We looked for the pressure that brings the volume per atom of V (bcc) to 12.731 Å³ (tolerance 0.040 Å³), calculating with PET-OMAD-S in UPET. Only 0, 3, 6 and 12 GPa can be used as settings for the runs.

We started at 0 GPa, which gives 12.942 Å³. Because pressure lowers the volume per atom, a result that is too high calls for a move towards 6 GPa. That run gives 12.494 Å³. Linearly, the target should lie near 2.8 GPa. The closest setting available is 3 GPa, and it gives 12.710 Å³. That is within the tolerance of the target, so the search stops here.